At which biaxial strain in the (001) plane does the birefringence of LiBr (rock salt) come to -0.0028, within 0.0004? Calculations with PBE, run in Quantum ESPRESSO, are used to answer this. Runs can be performed at the following settings only: -1, 0, +1 and +2 %.

The first run is made at 0 %. Result: 0.0000.

This is too high. With one run, the direction is not yet known, so a second run is made at +2 %, giving -0.0054.

The last two runs, joined by a straight line, point to about +1.0 %. At +1 %, the nearest available, -0.0027 is obtained.

The target of -0.0028 is met within the tolerance. The search is complete after three runs.

All runs described above are listed below in the order in which they were made.

| strain (%) | birefringence, extraordinary less ordinary index |
|---|---|
| 0 | 0.0000 |
| 2 | -0.0054 |
| 1 | -0.0027 |